### Which biaxial strain in the (0001) plane gives AlCuO2 (P6_3/mmc) the electronic permittivity I wanted

I searched for the biaxial strain in the (0001) plane at which the electronic permittivity of AlCuO2 (P6_3/mmc) comes to 5.626, with a tolerance of 0.020, running PBEsol in the unnamed code. My runs are limited to -1.2, 0, +1.2 and +2.4 %, with nothing in between.

I started at 0 % and got 5.739. This is above the target, but one run isn't enough to know where to go, so the second run was at -1.2 %, giving 5.831. The straight line through the last two results hits the target around +1.5 %. The closest setting is +1.2 %, and that gives 5.654. Right direction, not far enough. Going on to +2.4 % gives 5.576. Neither +1.2 % nor +2.4 % is within the tolerance, although 5.626 lies between their results and there is no setting in between. +1.2 % is the closest, giving 5.654. Linear interpolation gives about +1.6 % for the target.